We want to find, among 12 crystals of space group R-3, a crystal with a minimum direct gap of 1.391 eV, allowing 0.200 eV either way. The minimum direct gap is calculated for one candidate after another with LDA in SIESTA 5.4.2.

Before we start, it helps to look at the mean nearest-neighbour distance of each candidate, which is known from earlier calculations.

```
candidate	mean nearest-neighbour distance (Å)
TiZnCl6	2.34
ZrHf2S6	2.51
Al3GaO6	1.85
AgPO3	1.83
KAlC2O6	1.48
RbAlC2O6	1.50
TiZnBr6	2.50
YScO3	2.08
TiZnI6	2.73
MgCdC2O6	1.47
Li2TaNbO6	1.96
LiBiO3	2.08
```

For crystals of space group R-3, earlier results suggest that a larger mean nearest-neighbour distance usually goes with a smaller minimum direct gap. This helps us decide which candidate to try.

First up is TiZnI6, for which we obtain 0.456 eV.

Too low. The next candidate should have a smaller mean nearest-neighbour distance, so we take ZrHf2S6, at 2.51 Å, and get 1.296 eV.

We are now close enough to the target of 1.391 eV, and this crystal is the one we wanted.